At which biaxial strain in the (001) plane does the volume per atom of Cu4Ag3 (I4/mmm) reach 14.332 Å³, within 0.007 Å³? We answer this with PET-OMat-S calculations in UPET 0.3.1. Only the settings -3, -2, -1 and 0 % are admissible for the calculations.

We start at 0 % and obtain 14.383 Å³.

−1 % is chosen next because the value is too high and stretching a crystal usually gives it more volume. This run gives 14.348 Å³.

The step was too small, though correctly directed. The next run, at −2 %, gives 14.315 Å³.

The target of 14.332 Å³ lies between the results for the neighbouring settings −2 % and −1 %, but neither is within the tolerance. The closest is −1 %, with 14.348 Å³. Linear interpolation between the two places the target at about −1.5 %.